Which of 12 tin-doped crystals has a substitution energy of -2.16 eV, within 0.20 eV? Candidates were calculated one at a time using PET-OMAD-S in UPET 0.3.1.

Values of change in volume per atom for all candidates, taken from previous calculations, were as follows.

| candidate | crystal structure | defect | change in volume (%) |
|---|---|---|---|
| Nb2AlC | P6_3/mmc | Sn-doped, cell of 32 atoms | 1.052 |
| PbO2 | Pnma | Sn-doped, cell of 24 atoms | -1.641 |
| TiAlCu2 | Heusler | Sn-doped, cell of 32 atoms | 1.455 |
| Ga6P5N | Cm | Sn-doped, cell of 36 atoms | 1.489 |
| Si5Ge3 | Pmm2 | Sn-doped, cell of 32 atoms | 1.491 |
| AlGa3Sb2P2 | Cm | Sn-doped, cell of 32 atoms | -0.046 |
| HfTaNb2C4 | P4/mmm | Sn-doped, cell of 32 atoms | 1.232 |
| Al2GaInN4 | R3m | Sn-doped, cell of 32 atoms | -0.104 |
| TiPdGe | P-62m | Sn-doped, cell of 27 atoms | 2.117 |
| NaAlSi | P4/nmm | Sn-doped, cell of 24 atoms | 3.010 |
| Al2GaIn2Sb5 | Imm2 | Sn-doped, cell of 30 atoms | 0.154 |
| ScInCu2O4 | P-3m1 | Sn-doped, cell of 32 atoms | 1.203 |

For tin-doped crystals, earlier results indicated that the substitution energy was mostly higher where the change in volume per atom was larger. The search made use of this.

Sn-doped Al2GaInN4 was calculated first. Its substitution energy came out at 0.08 eV. To bring the value down, a smaller change in volume per atom was needed. Sn-doped PbO2, at -1.641 %, was calculated and returned -2.27 eV. This crystal matched the requirement, and the search ended after two runs.